**Searching crystals that contain niobium for a target shear modulus**

The question here is which of 12 crystals that contain niobium has a shear modulus of 141.15 GPa, within 6.00 GPa. We calculate the shear modulus one candidate at a time, with PBEsol in the unnamed plane-wave code.

For reference, the candidates and their volumes per atom from earlier calculations are:

| candidate | structure | volume per atom (Å³) |
|---|---|---|
| TiTaNb2C4 | I-4m2 | 10.7 |
| HfNbN2 | P6_3/mmc | 10.9 |
| NbAl5Pt2 | I4/mmm | 15.2 |
| HfNb2VN4 | P-6m2 | 10.2 |
| NbVN2 | P-62m | 9.6 |
| Nb6CN2 | P-31m | 13.4 |
| ZrNb2CN2 | P3m1 | 11.1 |
| Sr2NbAlO6 | P4/mmm | 11.9 |
| Ta6Nb | R-3 | 17.7 |
| Ta2Nb3 | R-3m | 17.6 |
| Ta8Nb2C5 | C2/m | 13.7 |
| ZrNb2MoN4 | P-6m2 | 10.6 |

Earlier results for crystals that contain niobium show that those with a larger volume per atom mostly have a lower shear modulus. This guides which candidate to try next. The first candidate is NbVN2, and its shear modulus comes out at 230.41 GPa. Above target. Going to a larger volume per atom, we calculate Ta8Nb2C5 (13.7 Å³) and get 142.31 GPa. Since the value is within the tolerance, this is the crystal the search was meant to find.